## The longitudinal speed of sound across crystals that contain gold and how to locate a target value

The task is to find, among 11 crystals that contain gold, one whose longitudinal speed of sound is 7.00 km/s to within 0.10 km/s. Each candidate is calculated in turn with PET-OMat-S in UPET.

We do know one thing in advance: the mean atomic mass of each candidate, listed below.

```
candidate	structure	mean atomic mass (u)
InAu2Sb3	Imm2	146
MnAl5Co2AuPt	Pm	70
Cu7Au	Fm-3m	80
HfAlAu	half-Heusler	134
AuPO2	R-3m	65
In4CuAu	P4/mmm	120
NiCuAu2Sn2	Immm	126
Al5Co4Au	Cm	57
CuAuPd4Sn2	Pmmm	115
FeAuB8	C2/m	34
Au2GeTe3	Imm2	142
```

Earlier results for crystals that contain gold suggest a trend: a higher mean atomic mass usually comes with a lower longitudinal speed of sound. The choice of candidates follows this trend. For AuPO2, our first candidate, the calculation gives 4.32 km/s. That is too low, so we turn to a crystal with a lower mean atomic mass: FeAuB8, with 34 u. It gives 6.97 km/s. This crystal is the one we were looking for, since its result lies within the tolerance of the target.